Finding the biaxial strain in the (100) plane that gives HfPtS4 (P2/m) a target volume per atom

The aim is to find the biaxial strain in the (100) plane at which HfPtS4 (P2/m) has a volume per atom of 20.219 Å³ to within 0.030 Å³, using PET-MAD-S 1.6+D3(BJ) in UPET. We can carry out calculations at -1.5, -0.75, 0, +0.75 and +1.5 %, and at no other settings.

At +0.75 % the result is 20.683 Å³. So far the result is too high, and stretching a crystal usually gives it more volume. That points to -0.75 %, which gives 20.364 Å³. The last two points, joined by a straight line, meet the target at about -1.43 %. We used -1.5 %, the nearest setting, which gives 20.199 Å³. Close enough to 20.219 Å³, so the search is complete.